## Matching a target Young's modulus within crystals that contain nitrogen

Goal: one of 12 crystals that contain nitrogen with a Young's modulus of 239.67 GPa, within 10.00 GPa. Candidates are calculated singly with PET-MAD-S 1.6 in UPET. From earlier calculations I already have the formation energy for every candidate:

| candidate | formation energy (eV/atom) |
|---|---|
| Ti3WN4 (P-3m1) | -1.4012 |
| AlGa2N3 (P3m1) | -0.9965 |
| GaIn4N5 (R-3m) | 0.0320 |
| Zn2GaPN4 (I-4) | -0.6340 |
| Al4Ga2In2As5N3 (Pm) | -0.4108 |
| LuYN2 (P4/mmm) | -2.0544 |
| Zr3Si3N8 (R-3m) | -1.1533 |
| ZrHf5Ga2N2 (Cm) | -1.1212 |
| Zr3HfN4 (P4/mmm) | -1.9640 |
| ZrHfMo2N4 (P-6m2) | -1.0465 |
| In5AsN4 (R3m) | -0.0414 |
| Si3GeSn2N8 (Pm) | -0.4767 |

The choice follows what earlier results show for crystals that contain nitrogen, namely that the Young's modulus tends to fall as the formation energy rises.

The first candidate is Zr3HfN4, with a Young's modulus of 328.14 GPa. The result is above the target. Next is Ti3WN4, with a higher formation energy of -1.4012 eV/atom, which gives 449.80 GPa. The result for Ti3WN4 moved away from the target, against the rule of thumb, so the formation energy is not all that counts. I continue the search. Being too high, the result calls for a higher formation energy. GaIn4N5, with 0.0320 eV/atom, gives 233.96 GPa. With this crystal the search is complete after three runs.